Selecting a crystal from the crystals of space group I4_1/amd by its mean nearest-neighbour distance

Calculations with MACE at the MACE-MPA-0 level were carried out candidate by candidate to find which of 13 crystals of space group I4_1/amd has a mean nearest-neighbour distance of 1.996 Å within 0.040 Å.

For every candidate, the mean atomic mass was available beforehand and is given below.

\begin{tabular}{lr}
\hline
candidate & mean atomic mass (u) \\
\hline
ScPO4 & 23.32 \\
LiFeF4 & 23.13 \\
ZrO2 & 41.07 \\
TcO2 & 43.00 \\
CaCu2O2 & 39.83 \\
CeO2 & 57.37 \\
V2H & 34.30 \\
NbMo & 94.43 \\
Al2Co & 37.63 \\
NbBS4 & 38.66 \\
BiO2 & 80.33 \\
LiSbS2 & 48.21 \\
SnSiO4 & 35.13 \\
\hline
\end{tabular}

For crystals of space group I4_1/amd, earlier results indicate that the mean nearest-neighbour distance is mostly larger where the mean atomic mass is higher. We use this to guide the choice.

The first candidate is BiO2, with a calculated mean nearest-neighbour distance of 2.243 Å.

Being too high, this led us to a candidate with a lower mean atomic mass, namely CeO2 (57.37 u), for which the calculation gives 2.248 Å.

For CeO2, the result moved away from the target rather than toward it, indicating that more than the mean atomic mass is at play. As the result is too high, TcO2 was taken next because of its lower mean atomic mass, 43.00 u, and it gives 1.980 Å.

As this value agrees with 1.996 Å within the tolerance, this is the crystal sought, and the search ends here.